The volume per atom of Ru (hcp) is to reach 13.41 Å³ within 0.01 Å³. The pressure needed is found by calculations with EAM in LAMMPS 22 Jul 2025. The available settings are limited to 0, 4, 8, 12 and 16 GPa.

The first run, at 0 GPa, gives 13.58 Å³. It is known that pressure lowers the volume per atom. With the value too high, this favours 4 GPa, which gives 13.47 Å³.

A straight line through the last two results points to about 6.2 GPa. The nearest setting, 8 GPa, gives 13.41 Å³. That matches 13.41 Å³ within tolerance, and the search stops here, after three runs.

The table lists every run in the order performed.

\begin{tabular}{lr}
\hline
pressure (GPa) & volume per atom (Å³) \\
\hline
0 & 13.58 \\
4 & 13.47 \\
8 & 13.41 \\
\hline
\end{tabular}